## Target minimum optical phonon frequency of H2C7S6 (P-1) and the corresponding pressure

The question is at which pressure the minimum optical phonon frequency of H2C7S6 (P-1) comes to 65.6 cm⁻¹, within 1.0 cm⁻¹. It was answered by calculations with rVV10 using the unnamed code. Only the values 0, 2, 4 and 6 GPa can be sampled in the calculations.

A first run was made at 6 GPa and gave 72.2 cm⁻¹. Since the first run, at the outermost setting, gave too high a value, only one direction was left open. Accordingly, 4 GPa was examined next, and 65.4 cm⁻¹ was obtained. The target of 65.6 cm⁻¹ was thus met within the tolerance, and no further runs were made. Exactly 65.6 cm⁻¹ would be obtained at about 4.06 GPa, according to interpolation between the runs.